The aim is to identify which of 11 films with (100) faces has an ionisation energy of 6.53 eV, within 0.20 eV. The ionisation energy is calculated for one candidate at a time, using r2SCAN+rVV10 in the unnamed plane-wave code.

The table below lists the previously calculated band gap for each of the candidates.

```
candidate         crystal structure    film  band gap (eV)
InHO2(100)                   Pmn2_1  16.7 Å           2.26
InTlS2(100)                  I4/mcm   3.9 Å           1.82
Sr2Ca2BiSbO(100)               I4mm   9.5 Å           0.18
CdSO4(100)                   Pmn2_1  13.0 Å           3.61
Ca4As2O(100)                 I4/mmm   9.0 Å           0.88
LaZnPO(100)                  P4/nmm   6.0 Å           0.85
BiVO4(100)                   P4/nbm   8.4 Å           1.57
ThHfSi2O8(100)                I-4m2  10.3 Å           4.70
ZrO2(100)                    Pca2_1  13.3 Å           4.02
In3SbAsP(100)                  Imm2   8.7 Å           0.91
Zn4TeSe2S(100)                I-42m  14.2 Å           1.00
```

For films with (100) faces, previous results indicate that the ionisation energy is mostly higher where the band gap is larger. The next candidate is chosen on this basis.

1. Starting with ZrO2(100), the result obtained is 7.60 eV.
2. The target has been exceeded, which calls for a smaller band gap. The next candidate is CdSO4(100), with 3.61 eV, and the result is 7.92 eV.
3. Against the expected trend, CdSO4(100) lies further from the target than before. The band gap evidently does not determine the result alone, and the search proceeds. As the result is too high, a candidate with a smaller band gap is taken next. For InHO2(100) (2.26 eV), the calculation gives 6.65 eV.

This crystal is therefore the one sought, and the search ends after three runs.